Here is the question. Which of these 12 crystals that contain tantalum has a density of states near the Fermi level of 0.50 states/eV per atom, within 0.02 states/eV per atom? We calculate the density of states near the Fermi level one candidate at a time, with LAK in VASP. All structures had already been relaxed with r2SCAN. The values here were calculated on those structures. For each candidate, the mean atomic mass is already known. Here it is:

| candidate | structure | mean atomic mass (u) |
|---|---|---|
| TaMoSiC | R3m | 79.2 |
| Ta2VN3 | Amm2 | 75.8 |
| TaNbCo5Ru | Pmm2 | 83.7 |
| HfTaGeO6 | Imm2 | 58.7 |
| TaAl2 | Cmmm | 78.3 |
| Zr3TaAl2C2 | P3m1 | 66.6 |
| TaCrMo2P4 | Pmm2 | 68.6 |
| TaPtIrW | Pmm2 | 188.0 |
| TaSi | Pnma | 104.5 |
| Sr2TaSnO6 | P4/mmm | 57.1 |
| TiTaGe2 | P4/mmm | 93.5 |
| Ta2F | Fmmm | 127.0 |

Among crystals that contain tantalum, earlier results link the two properties. A higher mean atomic mass mostly comes with a higher density of states near the Fermi level. That guides the next choice.

The first candidate is HfTaGeO6. Its density of states near the Fermi level comes out at 0.09 states/eV per atom. We fell short. So we pick Ta2F, which has a higher mean atomic mass of 127.0 u. The result is 0.54 states/eV per atom. Too high. We move to TaSi, whose mean atomic mass is lower at 104.5 u. That gives 0.45 states/eV per atom. Here is where the search ends. The results so far, together with the rule we searched by, put the wanted crystal at a mean atomic mass between 104.5 u and 127.0 u. None of the untried candidates falls in that window. The closest we got was Ta2F, at 0.54 states/eV per atom. That took three runs in total.